The task is to find the pressure at which Nb (bcc) has a density of states near the Fermi level of 1.45 states/eV per atom, to within 0.01 states/eV per atom. I use PBE in SIESTA for the runs. Only the following settings can be used for a run: 0, 3, 6 and 12 GPa.

The first run, at 0 GPa, gives 1.55 states/eV per atom. Because the first run, at the end of the range, gave a value that was too high, I could only move in one direction. I chose 3 GPa and obtained 1.52 states/eV per atom. A linear estimate from the last two runs puts the target near 10.0 GPa, so I run at 12 GPa, the closest setting available. It gives 1.45 states/eV per atom. With that, the target is met and no further runs are needed.